For 12 elemental crystals, the longitudinal speed of sound is calculated successively with PBEsol in GPAW 26.7.0 until one is found with a value of 3.12 km/s, within 0.20 km/s. For each candidate the volume per atom is known from prior calculations, as set out below.

| candidate | structure | volume per atom (Å³) |
|---|---|---|
| Ru | hcp | 13.29 |
| Sr | hcp | 52.25 |
| Si | diamond | 20.13 |
| Ge | Pm-3m | 18.97 |
| S | Pm-3m | 16.35 |
| Cu | fcc | 11.39 |
| Ag | fcc | 16.64 |
| Ni | hcp | 10.45 |
| C | P4_32_12 | 5.53 |
| Sb | bcc | 25.64 |
| Ba | bcc | 58.43 |
| Si | P6_3/mmc | 20.10 |

Prior results for elemental crystals suggest that the longitudinal speed of sound is mostly lower where the volume per atom is larger, and the search makes use of this relation.

The first candidate is C, and its longitudinal speed of sound comes out at 17.40 km/s.

This result is too high, so a crystal with a larger volume per atom is taken next: Ba, whose volume per atom is 58.43 Å³. It gives 2.14 km/s.

Joining the last two results by a straight line indicates a volume per atom of roughly 55.03 Å³ for the target. The nearest remaining candidate is Sr (52.25 Å³), which gives 2.77 km/s.

As the result is too low, Si (diamond) is chosen next, its volume per atom of 20.13 Å³ being smaller. It produces 8.70 km/s.

As the result is too high, Sb is chosen next, its volume per atom of 25.64 Å³ being larger. It produces 3.70 km/s.

Taken together with the guiding rule, the results place the volume per atom of the desired crystal between 25.64 Å³ and 52.25 Å³, in keeping with the target of 3.12 km/s. No candidate yet to be examined has a volume per atom in this range, and the search therefore concluded without a result. Of the crystals computed, Sr came closest, with 2.77 km/s.